The aim is to find which of 12 crystals that contain titanium has a Debye temperature of 604 K, within 10 K. The Debye temperature is calculated with PET-OMAD-S in UPET, one candidate at a time.

For each candidate, the mean nearest-neighbour distance has been computed before. The following table lists these values.

\begin{tabular}{lrr}
\hline
candidate & structure & mean nearest-neighbour distance (Å) \\
\hline
Ti4C3N & Pm-3m & 2.134 \\
Ti4PdPt3Si2Sn2 & Cmm2 & 2.566 \\
TiSi & Cmcm & 2.457 \\
TiMoCN & R3m & 2.107 \\
TiTaSi2C4 & P3m1 & 1.943 \\
HfTi3CN & Amm2 & 2.107 \\
TiTa2Si6 & C222 & 2.545 \\
Ti3InN4 & Pm-3m & 2.168 \\
Y3TiN4 & Pm-3m & 2.356 \\
TiMoSiGe & P3m1 & 2.553 \\
Hf2TiNb2N5 & I4mm & 2.161 \\
TiAl4Cu & P4/nmm & 2.568 \\
\hline
\end{tabular}

Previous work on crystals that contain titanium indicates that a larger mean nearest-neighbour distance usually accompanies a lower Debye temperature. This relation helps decide which candidate to try next.

The first candidate is TiMoSiGe, and its Debye temperature comes out as 425 K. Since the last result is too low, Y3TiN4 is chosen next for its smaller mean nearest-neighbour distance of 2.356 Å. The calculation gives 678 K. A straight line through the last two results puts the target at a mean nearest-neighbour distance of about 2.414 Å. Of the candidates left, TiSi (2.457 Å) comes nearest, and it gave 606 K. This is the crystal the search was looking for, so no further candidates need to be checked.